Target: a formation energy of -0.4071 eV/atom (within 0.1000 eV/atom) among 11 crystals of space group P4/mmm. Candidates are calculated one at a time with r2SCAN+D3(BJ) using the unnamed code. The mean atomic mass is already known for each candidate:

| candidate | mean atomic mass (u) |
|---|---|
| Li2ClF | 17.08 |
| GaAuO2 | 74.67 |
| Cs2AuPI6 | 125.52 |
| LaZr2CuO6 | 48.09 |
| Zr4AgAu | 111.62 |
| BaCaZr2O6 | 45.59 |
| LaCuMo2O6 | 49.04 |
| NaLaTi2O6 | 35.36 |
| Ta2Al5Cu | 70.04 |
| TiNbAsC | 56.93 |
| TaNbC2 | 74.47 |

In earlier results for crystals of space group P4/mmm, those whose mean atomic mass is higher mostly have a higher formation energy. The selection follows this rule, restricted to crystals of space group P4/mmm.

TaNbC2 comes first and gives -0.7339 eV/atom.

Below target, so a higher mean atomic mass is needed. GaAuO2, at 74.67 u, gives -0.5000 eV/atom.

The search stops here, since this crystal meets the target. Total: two runs.